## Pressure required for a chosen density in LiScF4 (R-3m)

Using VASP 6.6.1 at the BLYP level, we searched for the pressure giving LiScF4 (R-3m) a density of 3.16 g/cm³, within 0.01 g/cm³. Calculations can only be run at the following settings: 0, 1.5, 3 and 6 GPa.

The first run, at 1.5 GPa, gives 3.09 g/cm³. The current value is too low. As pressure raises the density, 3 GPa is the sensible next step, and it gives 3.16 g/cm³. This is close enough to 3.16 g/cm³, and the search ends after two runs.